This report tracks a search for the biaxial strain in its plane that brings the film height of MnGa2S4 (single layer) to 9.120 Å within 0.007 Å, using PET-OMat-S in UPET. Calculations can be run at 0, +0.75, +1.5 and +2.25 % and at no other settings.

The first run, at 0 %, gives 9.162 Å. Since the first run, at an extreme setting, came out too high, settings on only one side are left. Next: +0.75 %, giving 9.117 Å. This is within tolerance of the target, so the search ends.